Searching crystals that contain sulfur for a given maximum zone-centre phonon frequency without LO shift

Among 13 crystals that contain sulfur, we look for one with a maximum zone-centre phonon frequency without LO shift of 329 cm⁻¹, within 10 cm⁻¹, calculating each candidate separately with PBE+D3(BJ) in VASP.

Below, the volume per atom of each candidate is given as found in earlier calculations.

```
candidate	structure	volume per atom (Å³)
ReSeS	P-6m2	17.9
Sn3SeS5	P3m1	23.0
Se2S	C2	23.9
WSeS	P-3m1	18.6
TiPtS4	P3m1	18.8
SiS2	Ibam	23.7
WMo3S8	P-6m2	17.3
Li2Be2CS	P4mm	9.7
WMoSe3S	Cm	19.2
Ga2SeS	P2_1/m	22.2
TaMoSe2S2	P-6m2	19.2
ZrHfSe3S	Pm	23.7
ZrSnS4	P-3m1	22.1
```

Within crystals that contain sulfur, those with a larger volume per atom have mostly shown a lower maximum zone-centre phonon frequency without LO shift in earlier results, and this guides the search.

For ReSeS, the first candidate, the calculated maximum zone-centre phonon frequency without LO shift is 343 cm⁻¹.

Too high. A larger volume per atom should help, so WSeS (18.6 Å³) comes next and yields 421 cm⁻¹.

The result for WSeS moved away from the target, against the rule of thumb, so the volume per atom does not account for everything. The search goes on. To bring the value down, the search moves to a larger volume per atom. With 22.1 Å³, ZrSnS4 is chosen, and it gives 354 cm⁻¹.

To bring the value down, the search moves to a larger volume per atom. With 22.2 Å³, Ga2SeS is chosen, and it gives 334 cm⁻¹.

This crystal meets the target within the tolerance, which ends the search after four runs.